The question here is at which thickness of a film with (001) faces the minimum direct gap of CaTe (rock salt) reaches 1.57 eV, to within 0.01 eV. We answer it with PW91 calculations in FLEUR. The structures themselves come from an earlier relaxation with PBEsol, not from the method used for the properties. The available settings are 9.4, 12.6, 15.7 and 18.9 Å. Any answer therefore has to be one of these values.

To start, we try 9.4 Å, which gives 1.73 eV. We started at the edge of the range of settings. That result was too high, which left only the settings on one side as candidates. Of these, 12.6 Å came next, with a result of 1.67 eV. Since the last step helped but did not reach the target, we take 15.7 Å, further along, and get 1.61 eV. We are closer but not there yet. Continuing in the same direction to 18.9 Å, we find 1.57 eV. This meets the target within the tolerance, and the search stops here. All together, four runs were made.